## Finding the share of Ge replaced by Sn at which Si2Ge (I-4m2) reaches a given mean nearest-neighbour distance

Si2Ge (I-4m2): which share of Ge replaced by Sn gives a mean nearest-neighbour distance of 2.38 Å, to within 0.01 Å? Calculations with r2SCAN in VASP 6.6.1 should answer this. We are restricted to 0, 25, 50, 75 and 100 %. Any other setting cannot be run.

Began at 75 % and got 2.44 Å. That is above the target. With only one point the direction is unclear, so a second run at 50 %, giving 2.42 Å.

Moving on in the same direction to 25 %, since the last step fell short, gives 2.40 Å. The change was in the right direction but too small. Continued to 0 %, which gives 2.38 Å. This is close enough to 2.38 Å, so the search ends here, after four runs.

The runs, tabulated in the order they were performed:

<table>
<tr><th>share replaced (%)</th><th>mean nearest-neighbour distance (Å)</th></tr>
<tr><td>75</td><td>2.44</td></tr>
<tr><td>50</td><td>2.42</td></tr>
<tr><td>25</td><td>2.40</td></tr>
<tr><td>0</td><td>2.38</td></tr>
</table>